The task is to find, among 14 crystals of space group F222, one whose maximum zone-centre phonon frequency without LO shift is 319.11 cm⁻¹ to within 6.00 cm⁻¹. Each candidate is calculated separately with PET-OMat-S in UPET 0.3.1. The bulk modulus of the candidates, from earlier calculations, is as follows.

```
candidate   bulk modulus (GPa)
TiVGe4                  121.68
HfSiGe                  123.66
TiWSi4                  179.14
ZrTiSi2Ge2              116.16
ZnCdBi4                  26.98
TiVSi2Ge2               140.34
ZrVSi4                  143.31
ScNbSi4                 129.04
HfTiSi4                 133.89
TaNbSi4                 176.67
ZrWSi4                  162.39
ZrTaSi4                 149.57
ZrNbSi4                 142.84
TiNbGe4                 124.57
```

Earlier results for crystals of space group F222 show that those with a higher bulk modulus mostly have a higher maximum zone-centre phonon frequency without LO shift. This guides the choice. For the first candidate, ZrNbSi4, the calculation gives 392.13 cm⁻¹. The result is above the target. We therefore turn to a crystal with a lower bulk modulus, namely TiVGe4 (121.68 GPa), and obtain 318.71 cm⁻¹. Since this result lies within the tolerance, this crystal is the one sought.